**Finding the biaxial strain in the (001) plane that gives Ge2SiN4 (Cc) the wanted band gap**

Which biaxial strain in the (001) plane gives Ge2SiN4 (Cc) a band gap of 2.584 eV, within 0.009 eV? Calculations with PBEsol in VASP will tell us. Here the choice is fixed in advance: a run is possible at -1.5, -1, -0.5 and 0 % and at no other setting.

Our first run is at −0.5 %, and it returns 2.532 eV.

This falls short of the target. One result alone doesn't tell us which way to go, so a second run at −1 % follows and gives 2.586 eV.

Here the result is inside the tolerance, and the search is done after two runs.

If we interpolate between the runs, we'd hit exactly 2.584 eV at roughly −0.981 %.